# Which of the single layers has the wanted electron affinity?

The task is to find, among 12 single layers, a crystal whose electron affinity is 3.951 eV to within 0.070 eV. I run LDA calculations in GPAW 26.7.0 for one candidate after another. I start from the band gap of each candidate, known from earlier calculations:

| candidate | band gap (eV) |
|---|---|
| HfBr2 | 0.764 |
| Sb2TeS2 | 0.624 |
| SiC | 2.520 |
| Sn8Te3Se4S | 0.459 |
| ZrHfAs2I2 | 0.824 |
| PtSnSeS3 | 0.875 |
| MnSnP2Se5S | 0.460 |
| Ge4SeS3 | 1.060 |
| W3MoSe2S6 | 1.817 |
| Hf3Se5S | 0.390 |
| P | 0.559 |
| Bi3SbSe6 | 0.631 |

I choose the next candidate using a trend from earlier results: in single layers, a larger band gap mostly comes with a smaller electron affinity.

The first candidate is SiC. Its electron affinity comes out as 2.751 eV. Too low, so the next candidate should have a smaller band gap. I pick W3MoSe2S6, with 1.817 eV, which gives 4.009 eV. This candidate is the one I wanted, found after two runs.